We want the biaxial strain in its plane at which the film height of Hf3SnSe2S6 (single layer) reaches 3.25 Å, within 0.01 Å, and we find it with MACE-MPA-0+D3(BJ) calculations in MACE. Here the calculations cover 0, +0.75, +1.5 and +3 % and no other settings.

We start at 0 % and get 3.28 Å.

Starting at an end of the range, we get a value that is too high. That leaves one direction to search in. +1.5 % comes next and gives 3.23 Å.

A straight line through our last two results says about +0.90 %. We pick +0.75 %, the setting nearest to it, and get 3.25 Å.

That falls inside the tolerance around the target, and we are done after three runs.